Screening of crystals of three elements by volume per atom

Goal: find among 11 crystals of three elements one with a volume per atom of 23.66 Å³ within 0.70 Å³. Candidates are calculated one after another using rev-vdW-DF2 in VASP 6.6.1.

The table lists the mean atomic mass of all candidates, known beforehand.

| candidate | mean atomic mass (u) |
|---|---|
| HgCdTe2 (C2/m) | 142 |
| InAgSi (I4mm) | 84 |
| VSn2Se6 (P-3m1) | 85 |
| GePbBr6 (P312) | 95 |
| TiNi2Sn (Heusler) | 71 |
| ZrSiTe (P4/nmm) | 82 |
| W2Te3S (P-3m1) | 130 |
| Hg2SO4 (P2/c) | 71 |
| Mn2AsBr (R3m) | 66 |
| TiMo3Te8 (Imm2) | 113 |
| NbTeSe (P6_3mc) | 100 |

Guide for this search: among crystals of three elements, those with a higher mean atomic mass mostly have a larger volume per atom. This comes from earlier results.

TiNi2Sn is calculated first. It gives 14.07 Å³. That is too low. Next comes a crystal with a higher mean atomic mass: TiMo3Te8, at 113 u. It gives 25.46 Å³. Linear estimate: mean atomic mass about 106 u. Closest left: NbTeSe, at 100 u. Value: 24.52 Å³. A straight line through the last two results puts the target at a mean atomic mass of about 88 u. VSn2Se6 comes nearest among those left, at 85 u. It gives 24.13 Å³. This is the crystal the search was for. The search ends.